**MgSnSeS (single layer): search over biaxial strain in its plane for a target effective hole mass**

Using PBEsol in GPAW, I vary the biaxial strain in its plane until the effective hole mass of MgSnSeS (single layer) is 1.214 mₑ to within 0.010 mₑ. I can only run the calculations at 0, +0.75, +1.5 and +2.25 %.

First setting tried: 0 %. Result: 1.479 mₑ.

My starting point was already at the end of the range, and the result there was too high. That leaves only one direction to go, so the next run was +0.75 %, which gave 1.378 mₑ.

A straight line through the last two runs reaches the target at about +1.97 %. The nearest setting available is +2.25 %, which gives 1.210 mₑ.

This is within tolerance, so the search ends after three runs.

Below is each run I described above, listed in the order of running.

| strain (%) | hole mass (mₑ) |
|---|---|
| 0 | 1.479 |
| 0.75 | 1.378 |
| 2.25 | 1.210 |